The question here is at which strain along [100] under uniaxial stress the uniaxial stress of TiNb3Ru4 (Cmmm) reaches 1.092 GPa, within 0.100 GPa. Calculations with SevenNet-l3i5 in SevenNet answer it. Keep in mind that we can only run the calculations at -2, -1, +1 and +2 %, so the answer has to be one of those settings.

A first run at +1 % gives 0.527 GPa. The current result is too low, and more stretching needs more tensile stress. Putting those two together, the next setting to try was +2 %. It gave 1.130 GPa. So +2 % does it, with 1.130 GPa against a target of 1.092 GPa. In total the search needed two runs.